We want the share of Ge replaced by Si at which Ge (diamond) has a maximum zone-centre vibration frequency of 371 cm⁻¹, to within 20 cm⁻¹, and we find it with Tersoff calculations in LAMMPS. Results can be obtained for 0, 12.5, 50, 75 and 100 % and nothing in between.

At 100 %, the first calculation comes out at 536 cm⁻¹. The opening run sat at one end of the range of settings, and its value was too high. With only one direction left to explore, we move to 50 %, which produces 446 cm⁻¹. The last two runs, joined by a straight line, reach the target at roughly 8 %. So the next run is at 12.5 %, the nearest setting available, giving 411 cm⁻¹. The value is heading toward the target but falls short, so we push on to 0 %, which gives 330 cm⁻¹. The target of 371 cm⁻¹ turns out to lie in a gap between two neighbouring settings, 0 % and 12.5 %. Neither result is within the tolerance, so no setting qualifies. The closer one is 12.5 %, with 411 cm⁻¹, and a straight-line estimate between them places the target at about 6 %.